Problem: which of 11 crystals that contain nitrogen has a density of 11.803 g/cm³, within 0.300 g/cm³? The density is calculated with MACE-MPA-0 in MACE, one candidate at a time.

The following table lists the mean atomic mass of the candidates, which is known beforehand.

| candidate | mean atomic mass (u) |
|---|---|
| Zr2VCN2 (Imm2) | 46 |
| Hf2CN (P4/mmm) | 96 |
| Al3GaPN3 (P3m1) | 28 |
| YSc2AlN4 (Pmm2) | 33 |
| Ti2Ta4N3 (C2/m) | 96 |
| NbCrN2 (P4/mmm) | 43 |
| In4CN3 (Pm-3m) | 64 |
| Ti2SiGeN4O2 (P1) | 28 |
| Si2GePbN4O2 (P1) | 42 |
| AlGa3In4N8 (P3m1) | 50 |
| Ta5V3N8 (Amm2) | 73 |

The choice is guided by earlier results for crystals that contain nitrogen: in these, a higher mean atomic mass mostly comes with a higher density.

1. Al3GaPN3 is calculated first and gives 3.640 g/cm³.
2. The last result is too low, so the next candidate has a higher mean atomic mass: Hf2CN, with 96 u. It gives 13.334 g/cm³.
3. Too high. Next is a crystal with a lower mean atomic mass, namely In4CN3 (64 u), which gives 8.205 g/cm³.
4. The value is below the target. The next candidate, Ta5V3N8, has a higher mean atomic mass of 73 u and yields 12.219 g/cm³.

After four runs, the search stops here. The rule and the results so far place the mean atomic mass of the wanted crystal between 64 u and 73 u. No untried candidate has a mean atomic mass in that range. The closest value came from Ta5V3N8, with 12.219 g/cm³.